**SiC (P3m1): finding the pressure that gives the wanted lattice parameter a**

Aim: find the pressure at which SiC (P3m1) has a lattice parameter a of 3.052 Å, within 0.002 Å. The runs use PET-MAD-S 1.6 in UPET. The set-up allows 0, 2.5, 5 and 7.5 GPa only, so any answer has to come from one of these.

First run at 0 GPa: 3.081 Å. 2.5 GPa was chosen next because pressure usually shortens the lattice parameters and the last value was too high. It comes out at 3.068 Å. By a linear estimate the target sits at about 5.6 GPa, so the next run is at the nearest available setting, 5 GPa. Result: 3.057 Å. Right direction, too short a step. Moving on to 7.5 GPa gives 3.046 Å. Neither 5 GPa nor 7.5 GPa is close enough, although 3.052 Å lies between their results and no setting exists in between. The nearer of the two is 5 GPa, at 3.057 Å. A linear estimate gives roughly 6.1 GPa for the target.

Summary of the runs, in chronological order:

| pressure (GPa) | a (Å) |
|---|---|
| 0 | 3.081 |
| 2.5 | 3.068 |
| 5 | 3.057 |
| 7.5 | 3.046 |